The aim is to find the strain along [001] under uniaxial stress at which Ca4ZnO5 (I4/mmm) has a volume per atom of 13.040 Å³, to within 0.010 Å³. Calculations were performed with rigid-ion Morse using LAMMPS. The search is restricted to the computed settings, namely -0.8, 0, +0.8 and +1.6 %.

A first calculation at 0 % gives 12.900 Å³. As stretching a crystal usually gives it more volume, and the value obtained so far was too low, the search continued with +0.8 %. The result was 12.968 Å³. A straight line through the last two runs reaches the target at about +1.65 %. The nearest available setting is +1.6 %, which gives 13.037 Å³. The search therefore ends, having required three runs in total.